The target is a bulk modulus of 241.93 GPa (within 4.00 GPa) for SiC (wurtzite). Calculations with PBEsol in Quantum ESPRESSO locate the required pressure. The accessible settings are limited to 0, 5, 10 and 20 GPa.

The first run, at 0 GPa, gives 222.90 GPa. Starting from the outermost setting produced a result that was too low. This leaves one side of the range, and 5 GPa is tried next, giving 242.04 GPa. This value is within the tolerance, and the search stops here after two runs. By interpolation, a value of exactly 241.93 GPa lies at about 4.97 GPa.